### Screening crystals with the half-Heusler structure for a target elastic constant C12

The aim is to find which of 10 crystals with the half-Heusler structure has an elastic constant C12 of 121.4 GPa, within 5.0 GPa. The elastic constant C12 is calculated for one candidate at a time with SevenNet-l3i5 in SevenNet. Earlier calculations give the volume per atom for every candidate, as shown in the following table.

| candidate | volume per atom (Å³) |
|---|---|
| PtIrSi | 15.43 |
| TiAlCo | 16.84 |
| VCoSi | 13.47 |
| VRuSi | 15.33 |
| ThPtSn | 26.46 |
| VNiP | 13.05 |
| ZnCuAs | 17.18 |
| ZnAlAu | 18.87 |
| AlCoAg | 17.35 |
| ScPtSb | 21.78 |

The candidates are crystals with the half-Heusler structure. For such crystals with the half-Heusler structure, earlier results link a larger volume per atom with a lower elastic constant C12 in most cases. The choice relies on this link.

The first candidate is ZnAlAu, with an elastic constant C12 of 80.7 GPa.

The value falls short of the target, so the search moves to a smaller volume per atom. VRuSi, at 15.33 Å³, gives 176.1 GPa.

On a linear estimate, the target corresponds to a volume per atom of about 17.36 Å³. Among the candidates not yet tried, AlCoAg is closest with 17.35 Å³. Its result is 122.8 GPa.

The result matches the target of 121.4 GPa within the tolerance, so this crystal is the one sought.